# Ga4InSb3As2 (R3m): volume per atom as controlled by biaxial strain in the (0001) plane

Target: a volume per atom of 27.355 Å³ ± 0.060 Å³ for Ga4InSb3As2 (R3m). The setting varied is biaxial strain in the (0001) plane, and each run is a PBEsol calculation in VASP 6.6.1. The available settings are limited to 0, +1, +2 and +3 %.

A first calculation at +1 % returns 27.732 Å³. The current value is too high, and stretching a crystal usually gives it more volume. The search therefore continued with 0 %, which produced 27.322 Å³. As this is close enough to the target of 27.355 Å³, no further runs were needed. Between the runs, an interpolated estimate for exactly 27.355 Å³ is +0.08 %.